Sought: the biaxial strain in the (010) plane at which the in-plane stress of Sc5Al2P7 (C2/m) reaches 2.2 GPa, within 0.5 GPa. This is answered by calculations with PET-OMAD-S in UPET. Runs can be performed at the following settings only: -2, -1, +1 and +2 %.

The search begins at -1 %, which gives -2.7 GPa. So far the result is too low. It is known that more stretching needs more tensile stress. The next setting was therefore +2 %, which gave 4.4 GPa. A straight line through the last two runs reaches the target at about +1.1 %. The nearest available setting, +1 %, gives 2.4 GPa. This result lies within the tolerance, so no further runs are needed. Total: three runs.